Adjusting the strain along [110] under uniaxial stress to reach a set volume per atom in CdF2 (fluorite)

Using vdW-DF-C09 in SIESTA 5.4.2, we determined the strain along [110] under uniaxial stress required for the volume per atom of CdF2 (fluorite) to equal 13.21 Å³ within 0.01 Å³. Runs are available at -4.5, -3, -1.5 and 0 % and at no other settings.

The first calculation, at -3 %, gave 13.13 Å³. The current result was too low, and given that stretching a crystal usually gives it more volume, the appropriate next setting was 0 %. This run returned 13.22 Å³. The result is within the tolerance, and no further runs were needed. In total the search took two runs. An interpolation between the runs indicates that 13.21 Å³ itself would be obtained at roughly -0.33 %.